At which biaxial strain in the (110) plane does LaYSc2O6 (I-42m) reach a mean nearest-neighbour distance of 2.1514 Å, within 0.0006 Å? We settle this with MACE-MPA-0 calculations done in MACE. The calculations can be done at 0, +0.5, +1 and +1.5 % and at no other settings.

Our first calculation was done at 0 %. It gives 2.1397 Å. Our current value was too low. Physics helps here: stretching a crystal usually moves its atoms apart. That fixes the side of the next setting, +0.5 %, and the run there gave 2.1446 Å.

The last two runs define a straight line that crosses the target at about +1.19 %. At +1 %, the closest setting we can use, the result is 2.1486 Å. Taking a straight line through the last two runs, we expect the target near +1.35 %. The run at +1.5 %, the nearest setting available, gives 2.1511 Å. This lies close enough to the target value of 2.1514 Å, so no further runs are needed.